The goal is a melting point of 1666.3 K for LiF (rock salt), with a tolerance of 40.0 K. We vary the pressure and calculate each case with r2SCAN in VASP 6.6.1. Melting points come from a machine-learned potential, with a correction to r2SCAN. Runs can only be made at 0, 2.5, 5, 7.5 and 10 GPa.

Our first run is at 0 GPa. It yields 1201.5 K. The opening run, at one extreme of the settings, fell short of the target. Because of this, only settings on one side are left. We try 2.5 GPa next and obtain 1455.0 K.

Following the straight line through the last two runs leads to about 4.6 GPa. So the next run is at 5 GPa, which yields 1596.2 K. That step brought us closer but did not reach the target. We go on to 7.5 GPa and obtain 1772.4 K. The settings 5 GPa and 7.5 GPa are neighbours, and the target of 1666.3 K lies between their results. Neither result is within the tolerance, though. The closest is 5 GPa, with 1596.2 K. A straight line between the two results reaches the target at about 6.0 GPa.

The following table sums up the runs. They are listed in the same order as they were performed.

| pressure (GPa) | melting point (K) |
|---|---|
| 0 | 1201.5 |
| 2.5 | 1455.0 |
| 5 | 1596.2 |
| 7.5 | 1772.4 |